# CoNi3Si8 (C2/m): biaxial strain in the (100) plane required for a target density

For CoNi3Si8 (C2/m), the biaxial strain in the (100) plane giving a density of 5.045 g/cm³ within 0.010 g/cm³ is sought by calculation (PBEsol, VASP 6.6.1). The calculations can be done at -2, -1, 0, +1 and +2 % and at no other settings.

Initial setting 0 %. Result: 4.973 g/cm³.

The value is too low. Stretching a crystal usually lowers its density, so the search moves to -2 %, which gives 5.109 g/cm³.

Straight-line estimate: -1.1 %. Next run at the nearest available setting, -1 %. Result 5.042 g/cm³.

That meets the target 5.045 g/cm³ within tolerance. Search stopped after three runs.